Locating the pressure at which K2ZrZnO4 (F-43m) reaches a target band gap

Calculations with mBJ in VASP 6.6.1 determine at which pressure the band gap of K2ZrZnO4 (F-43m) comes to 4.507 eV within 0.010 eV. Before computing these values, we optimize the structures with PBE. The available settings are limited to 0, 1.5, 3 and 6 GPa.

The first run, at 1.5 GPa, gives 4.438 eV. Since one run alone does not reveal the direction and the value is too low, we try 3 GPa next and obtain 4.372 eV. A linear estimate from the last two runs places the target near −0.1 GPa. We run the closest available setting, 0 GPa, and obtain 4.514 eV. This lies within the tolerance of the target, and the search ends here.